### Finding the strain along [010] under uniaxial stress that gives NiCu2Sn (Amm2) a chosen density

What strain along [010] under uniaxial stress gives NiCu2Sn (Amm2) a density of 9.177 g/cm³, within 0.004 g/cm³? SevenNet-0 calculations in SevenNet provide the answer. Calculations are available only at -2.4, -1.2, 0, +1.2 and +2.4 %.

Starting at 0 %, the value is 9.154 g/cm³.

The value so far is too low. Since stretching a crystal usually lowers its density, the next setting is -2.4 %, which gives 9.195 g/cm³.

The last two runs, joined by a straight line, point to about -1.3 %. At -1.2 %, the nearest available setting, the value is 9.175 g/cm³.

This is within the tolerance, so the search ends after three runs.